Adjusting the volume per atom of Ti2AlCuO6 (R3) by varying the biaxial strain in the (0001) plane

This section shows how the biaxial strain in the (0001) plane needed for a volume per atom of 10.42 Å³ in Ti2AlCuO6 (R3) can be found by calculation. We accept a deviation of 0.02 Å³ and use MACE-MPA-0 in MACE. In the present case, a calculation can be run at -1.2, 0, +1.2 and +2.4 % only.

We begin at 0 % and obtain 10.12 Å³. Our result is too low, and we use what is known to decide the next step. As stretching a crystal usually gives it more volume, the appropriate setting is +2.4 %. With it we obtain 10.42 Å³. The value agrees with the target of 10.42 Å³ within the tolerance, which concludes the search after two runs.